For 8 sheets that contain indium, r2SCAN+rVV10 calculations in VASP 6.6.1 determine the ionisation energy one crystal at a time until one matches 5.43 eV within 0.08 eV. We take the crystal structures from relaxations carried out with PBE+D3(BJ). Earlier calculations supply these values of the band gap for the candidates:

```
candidate                     form  band gap (eV)
GaInTe2               single layer            1.8
InAgI4                    2 layers            0.8
InClO                     2 layers            3.1
InBrO                 single layer            2.9
In2TeSe                   2 layers            1.2
InS             parallel, S over S            2.0
InTe       turned 180°, Te over Te            1.6
Ga2InSe2S             single layer            2.3
```

Among sheets that contain indium, a larger band gap mostly goes with a higher ionisation energy, according to earlier results. The search uses this to pick candidates. The first candidate is InS, with an ionisation energy of 6.48 eV. That is too high, so the next candidate has a smaller band gap: In2TeSe, at 1.2 eV. It gives 5.44 eV. With this result inside the tolerance, the search is complete.